At which strain along [100] under uniaxial stress does the mean nearest-neighbour distance of MgZn2CdO4 (Amm2) reach 2.0203 Å, within 0.0004 Å? We answer this with PBE calculations in VASP. Runs are restricted to -1, 0, +1 and +2 %, and no other settings can be requested.

Starting at 0 %, the result is 2.0150 Å. The value so far is too low. Since stretching a crystal usually moves its atoms apart, the next setting is +1 %, which gives 2.0177 Å. A straight line through the two latest runs hits the target near +2.0 %, so the next run is at +2 %. It gives 2.0205 Å. The result lies within the tolerance, and the search ends after three runs.